Selecting one of the crystals that contain tantalum by density of states near the Fermi level

The aim was to find, among 12 crystals that contain tantalum, one whose density of states near the Fermi level is 0.260 states/eV per atom to within 0.020 states/eV per atom. I used HSE06 in VASP 6.6.1 and calculated one candidate at a time. The structures used here were relaxed beforehand with r2SCAN.

Below, each candidate is listed with its known mean atomic mass.

| candidate | structure | mean atomic mass (u) |
|---|---|---|
| BaSrTa2O6 | P4/mmm | 68.3 |
| Ta2Al3Pt | R-3m | 106.3 |
| TaNbC | P3m1 | 95.3 |
| Ta2NbC3 | P-3m1 | 81.8 |
| Ta2Al3 | I4/mmm | 88.6 |
| TiTa | P4/nmm | 114.4 |
| TaNbN2 | P-3m1 | 75.5 |
| TaPt | Pmma | 188.0 |
| Zr2TiTaN2 | Amm2 | 73.2 |
| TiTaSn2O6 | Fm-3m | 56.2 |
| Ta3NbRu4 | I4/mmm | 130.0 |
| Ta2Al3Ni | R-3m | 83.6 |

I relied on a trend seen in earlier results for crystals that contain tantalum: where the mean atomic mass is higher, the density of states near the Fermi level is mostly higher as well.

My first calculation was for Ta2Al3Ni. The result is 0.308 states/eV per atom.

The result lies above the target, so the next candidate was Ta2NbC3, with a lower mean atomic mass of 81.8 u. Its result is 0.273 states/eV per atom.

So this is the crystal that the search was meant to find, reached after two runs.